### A screen of crystals that contain scandium by effective electron mass

The question addressed here is which of 14 crystals that contain scandium reaches an effective electron mass of 0.752 mₑ, allowing a deviation of 0.030 mₑ. Candidates were calculated singly with TPSS in VASP. The crystal structures used here had previously been relaxed with r2SCAN. The table below gives, for each candidate, the band gap obtained in earlier calculations.

| candidate | band gap (eV) |
|---|---|
| YSc2InN4 (Cmmm) | 0.8 |
| ScAl5N6 (P3m1) | 3.1 |
| Sc3Al3Ga2P8 (Cmm2) | 1.0 |
| YScAl4N6 (Cm) | 2.5 |
| ScAlIn2N4 (I-4m2) | 0.9 |
| YSc4AlIn2N8 (C2/m) | 1.2 |
| Sc2AlIn3N6 (P2/m) | 1.0 |
| YScIn2N4 (I-4m2) | 1.2 |
| ScInN2 (P2/m) | 1.6 |
| Sc2Al3InN6 (Cm) | 1.8 |
| ScGe3H3S6 (R3m) | 1.4 |
| Y2ScAl8InN12 (Cm) | 2.8 |
| KScZr2O6 (Amm2) | 3.6 |
| KScSn2O6 (Amm2) | 1.5 |

Earlier results for crystals that contain scandium show that those with a larger band gap mostly have a larger effective electron mass. This tendency guides the choice of the next candidate. For YScIn2N4, the first candidate, the calculated effective electron mass is 0.177 mₑ. The next candidate is YScAl4N6, selected for its larger band gap of 2.5 eV, since the previous value was too low. Its result is 0.740 mₑ. Since the value is within the tolerance, this crystal is identified as the one sought, and no further candidates need to be examined.